This section searches for the biaxial strain in the (001) plane that gives MgSn5O6 (P4mm) a band gap of 1.68 eV, with a tolerance of 0.02 eV. All runs use PBE0@PBE, as implemented in GPAW. The crystal structures were relaxed beforehand with r2SCAN+D3(BJ). Calculations are available only at -0.8, 0, +0.8 and +1.6 %.

The search begins at 0 %, with a result of 1.53 eV. This falls short of the target. A second run at -0.8 % is needed to find the direction, and it gives 1.38 eV. Drawing a straight line through the last two results gives about +0.80 % for the target. We use +0.8 %, the nearest available setting, and obtain 1.67 eV. The result lies within the tolerance, so the search stops here.